At which biaxial strain in the (001) plane does the density of Ba3Ge4 (Cmmm) reach 5.347 g/cm³, give or take 0.005 g/cm³? Calculations with r2SCAN in VASP 6.6.1 can answer that. The choice is limited to the settings that can actually be calculated, namely -1.5, -1, -0.5 and 0 %.

The search opens at -1.5 %, with a result of 5.380 g/cm³.

With the current value too high, we can use a simple physical fact. Stretching a crystal usually lowers its density. Following this, the search moves to -0.5 % and obtains 5.316 g/cm³.

A straight line through the last two runs reaches the target at about -0.98 %. The nearest available setting is -1 %, which gives 5.348 g/cm³.

With this result inside the tolerance, the search is complete after three runs.